Finding the biaxial strain in the (001) plane that gives HfO2 (I4_1/amd) a target volume per atom

We look for the biaxial strain in the (001) plane at which HfO2 (I4_1/amd) has a volume per atom of 13.710 Å³, within 0.010 Å³, and run PET-OMAD-S calculations in UPET to find it. For this question, the data set offers runs at -3, -2, -1 and 0 % and nowhere else.

A first run at 0 % returns 13.795 Å³.

So far the result is too high. Because stretching a crystal usually gives it more volume, the next run uses -2 % and obtains 13.604 Å³.

A straight line through the last two runs reaches the target at about -0.9 %. The nearest available setting is -1 %, which gives 13.704 Å³.

This value falls within the tolerance of the target, so the search ends here after three runs.